### The density of W4Te3Se5 (P3m1) as a function of biaxial strain in the (0001) plane

The question here: at what biaxial strain in the (0001) plane does the density of W4Te3Se5 (P3m1) reach 10.042 g/cm³, within 0.020 g/cm³? We answer it with LDA calculations in SIESTA 5.4.2. Keep in mind that the runs are limited to -1, 0, +1 and +2 %.

Starting at 0 %, we obtain 9.891 g/cm³. The current value is too low. From physics, stretching a crystal usually lowers its density, so the search moves on to -1 %. The result is 10.043 g/cm³. This is within the tolerance, and no further runs are needed.